# A search among crystals of two elements for a target minimum direct gap

Which of 9 crystals of two elements has a minimum direct gap of 7.258 eV, within a tolerance of 0.200 eV? To answer this, the minimum direct gap of individual candidates is calculated in turn with PBE+D3 in GPAW 26.7.0. The calculations were performed on crystal structures that had first been relaxed with PBE.

The table below gives the mean atomic mass of the candidates, known before the search begins.

| candidate | mean atomic mass (u) |
|---|---|
| ZnSe (wurtzite) | 72 |
| ZnO (wurtzite) | 41 |
| In2O3 (R-3c) | 56 |
| ZnS (wurtzite) | 49 |
| La2O3 (Ia-3) | 65 |
| Si3N4 (Fd-3m) | 20 |
| BeSe (P4_2/mnm) | 44 |
| BeO (zinc blende) | 13 |
| SiO2 (I-4) | 20 |

The choice of candidates draws on earlier results for crystals of two elements, which indicate that a higher mean atomic mass mostly goes together with a smaller minimum direct gap.

1. As the first candidate, SiO2 is calculated, yielding a minimum direct gap of 5.665 eV.
2. Since the result falls short of the target, the next candidate is chosen with a lower mean atomic mass. This is BeO, with a mean atomic mass of 13 u, and its calculation yields 7.335 eV.

The deviation from the target lies within the tolerance. This crystal is accordingly the one sought, found after two runs.